We looked for the strain along [11-20] under uniaxial stress that brings the Fermi velocity of SiTe2 (CdI2 type) to 4.833 ×10⁵ m/s, with a tolerance of 0.020 ×10⁵ m/s, using optB88-vdW in SIESTA 5.4.2. The runs were limited to -2, -1, 0, +1 and +2 %, so no other settings were available to us.

At 0 %, the result is 4.680 ×10⁵ m/s. The value is below the target, but from a single run we do not know in which direction to move. A second run at -1 % gives 4.736 ×10⁵ m/s. A straight line through the last two runs reaches the target at about -2.7 %. The nearest setting we can use is -2 %, and it gives 4.837 ×10⁵ m/s. This meets the target of 4.833 ×10⁵ m/s within the tolerance, which ends the search.

All of the runs described so far are summarised in the table below, in the order in which they were made.

| strain (%) | mean Fermi velocity (×10⁵ m/s) |
|---|---|
| 0 | 4.680 |
| -1 | 4.736 |
| -2 | 4.837 |